This section determines the biaxial strain in the (010) plane that brings the volume per atom of ZnCd2C3N6 (C2/m) to 11.968 Å³, to within 0.020 Å³, using PBEsol as implemented in GPAW. Calculations are available only at the settings -1, 0, +1 and +2 %.

At 0 %, the first calculation yields 12.059 Å³.

The value so far is too high. Since stretching a crystal usually gives it more volume, the next run used -1 %, which gave 11.955 Å³. That result is within the tolerance, and the search is complete after two runs.